## Finding a set electron affinity among films that contain tellurium

Search over 12 films that contain tellurium for an electron affinity of 3.99 eV, within 0.05 eV. Method: HSE06@PBE. Program: GPAW 26.7.0. One candidate per run. Geometries were not relaxed here. They were taken from a relaxation with PBE.

The table below gives the band gap of every candidate. These values come from earlier calculations.

```
candidate,crystal structure,film,band gap (eV)
Cd2TeSe(11-20),P3m1,9.1 Å,2.10
KNaTe(001),Pnma,9.4 Å,2.47
MgTe(10-10),wurtzite,12.0 Å,3.19
PbTe(001),rock salt,13.1 Å,1.54
AgSbTeSe(11-20),P3m1,4.2 Å,2.38
NaBiTe2(11-20),R-3m,4.5 Å,2.17
HgTe(10-10),P3_221,11.0 Å,1.43
ZnCd2Te3(11-20),P3m1,6.8 Å,2.20
ZnCd3Te2Se2(010),Cm,4.4 Å,2.72
GeSnTeS(010),Cm,6.3 Å,0.88
BeTe(11-20),wurtzite,8.0 Å,3.17
SrPbTe2(11-20),R-3m,7.1 Å,1.08
```

For films that contain tellurium, earlier results indicate that the electron affinity is mostly smaller where the band gap is larger. The search uses this to decide which candidate to try. NaBiTe2(11-20) is calculated first. It gives 3.06 eV. Below the target. A smaller band gap is needed, so SrPbTe2(11-20) comes next, with 1.08 eV. Its result is 3.32 eV. Too low, so the search moves to a smaller band gap. GeSnTeS(010) has 0.88 eV and gives 4.01 eV. That matches 3.99 eV. Search done after three runs.